Which of 11 crystals that contain platinum has a volume per atom of 23.707 Å³, within 0.400 Å³? To answer this, the volume per atom is calculated for one candidate at a time with PET-OMat-S in UPET 0.3.1.

The mean atomic mass is already known for every candidate and is listed below.

```
candidate,structure,mean atomic mass (u)
NbGaPt,half-Heusler,119
Fe3CoPt4,C2/m,126
GaPt6Sn,P4/mmm,170
NiCu4Ag2Pt,P4/mmm,90
CoPt3SiGe3,Pm,111
PtBi,NiAs type,202
CrFePt2,Pmmm,125
Cu3Pt3Si2,Pmmm,104
AgAu2Pt3,C2,181
Ba2SrPt3Sb3,R32,146
Fe5Co2Ni2Pt,P4mm,71
```

Guided by earlier results for crystals that contain platinum, in which a higher mean atomic mass mostly came with a larger volume per atom, the search picks its candidates accordingly.

1. First in line is Fe3CoPt4. Its calculated volume per atom is 13.866 Å³.
2. This is too low, so a crystal with a higher mean atomic mass comes next: PtBi, whose mean atomic mass is 202 u. It gives 23.605 Å³.

With this value inside the tolerance, the search is complete after two runs.